This entry searches 13 films that contain germanium for an ionisation energy of 4.409 eV. A deviation of 0.050 eV is accepted. Each candidate is calculated in turn with PBE in VASP. The structures used here come from an earlier relaxation with PBEsol. The band gap of every candidate is known from earlier calculations. It is listed below.

```
candidate          crystal structure              film  band gap (eV)
Ge4SnTe5(010)                     Cm             4.2 Å          0.383
Ge3Sn2Te3Se2(010)                 Cm             6.3 Å          0.238
Ge3C(11-20)                      R3m             3.6 Å          0.522
Al2SiGeO7(010)                    Cm            11.8 Å          2.934
GeTe(001)                  rock salt            10.7 Å          0.502
SiGeSn2(11-20)                   R3m   6.4 Å, H-capped          1.173
Si2Ge(11-20)                    P3m1   3.9 Å, H-capped          2.138
SiGe5(100)                      Imm2   8.0 Å, H-capped          1.137
SiGe3Sn2(11-20)                 P3m1   8.4 Å, H-capped          0.932
Si3Ge2C(11-20)                  P3m1             3.6 Å          0.531
GeSn2C(11-20)                    R3m             7.8 Å          0.170
GeSn(110)                zinc blende  10.8 Å, H-capped          0.514
BeGeAs2(11-20)                  P3m1             3.8 Å          1.428
```

This search draws on earlier results for films that contain germanium. In those, the ionisation energy was mostly higher when the band gap was larger. The next candidate is chosen accordingly.

Candidate one is SiGe5(100). The calculated value is 4.479 eV.

The value is too high. The search moves to a smaller band gap. For SiGe3Sn2(11-20), with 0.932 eV, the result is 4.508 eV.

The calculation for SiGe3Sn2(11-20) did not bring the target closer. Clearly the band gap does not decide alone. The search continues. A value above the target calls for a smaller band gap. The choice is Si3Ge2C(11-20), whose band gap is 0.531 eV, and its result is 4.880 eV.

The result for Si3Ge2C(11-20) moved away from the target. This runs against the rule of thumb. So the band gap is not all that counts. The search goes on. To bring the value down, we choose a smaller band gap. GeSn2C(11-20) has 0.170 eV and gives 4.221 eV.

If the last two results are joined by a straight line, the target corresponds to a band gap of roughly 0.273 eV. Among those not yet calculated, Ge3Sn2Te3Se2(010) (0.238 eV) is nearest, and the result is 4.428 eV.

With this result the search is complete after five runs. This crystal is the answer.